Control of the band gap of SiGeSnN4 (Pm) by biaxial strain in the (001) plane

HSE06@PBE calculations with GPAW locate the biaxial strain in the (001) plane giving SiGeSnN4 (Pm) a band gap of 2.88 eV (tolerance 0.01 eV). Geometries come from an earlier relaxation with PBE. Calculations are available only at -2, -1, 0, +1 and +2 %.

Starting at 0 % gives 2.84 eV.
A second point is needed, as the value is too low and its trend unknown. At -2 %, it is 2.90 eV.
A straight line through the last two runs reaches the target at about -1.3 %. The nearest available setting, -1 %, gives 2.88 eV.
With this result within tolerance, the search for 2.88 eV ends.